# Finding the pressure that gives InAu4Sb (F-43m) a chosen lattice parameter a

Here the pressure serves as the setting to be tuned. The goal is a lattice parameter a of 7.76 Å for InAu4Sb (F-43m), within 0.01 Å, as calculated with SCAN in VASP 6.6.1. Only the settings 0, 2, 4, 6 and 8 GPa are accessible in the calculations.

A first calculation is made at 2 GPa. It yields 7.80 Å. It is known that pressure usually shortens the lattice parameters. With the current value too high, this fixes the side on which the next setting lies. The run at 6 GPa gave 7.72 Å. Drawing a straight line through the last two points places the target near 4.0 GPa. At 4 GPa, the nearest setting, the result is 7.76 Å. This result lies within the tolerance, so the search ends here.